Finding the biaxial strain in the (001) plane that gives Zr5Hf2CN6 (Cm) a target mean nearest-neighbour distance

The question addressed here is what biaxial strain in the (001) plane gives Zr5Hf2CN6 (Cm) a mean nearest-neighbour distance of 2.2639 Å, to within 0.0020 Å. Each step is a calculation with PET-OMat-S, carried out in UPET. The available settings are limited to -2.4, -1.2, 0, +1.2 and +2.4 %.

Run 1 is at -2.4 % and gives 2.2367 Å.

The value so far is too low. Since stretching a crystal usually moves its atoms apart, the next run used 0 %, which gave 2.2631 Å. This is within the tolerance of the target, so the search ends here.